The question here is which share of Ge replaced by Si sets the lattice parameter a of ZrFe6Ge6 (P6/mmm) to 5.0611 Å, within 0.0100 Å, and we answer it with MACE-MPA-0 calculations in MACE 0.3.16. Calculations are possible at 0, 16.7, 50, 83.3 and 100 % and at no intermediate or further settings.

Our first run uses 0 % and returns 5.0841 Å. A first result above the target at the outermost setting leaves only one direction open. The search therefore turns to 50 % and finds 4.9937 Å.

A straight line through the two latest results crosses the target near 13 %. We therefore calculate at 16.7 %, the nearest setting, and get 5.0568 Å. This is close enough to the target of 5.0611 Å, which ends the search after three runs.

The runs described so far appear in the following table in the order of their completion.

| share replaced (%) | a (Å) |
|---|---|
| 0 | 5.0841 |
| 50 | 4.9937 |
| 16.7 | 5.0568 |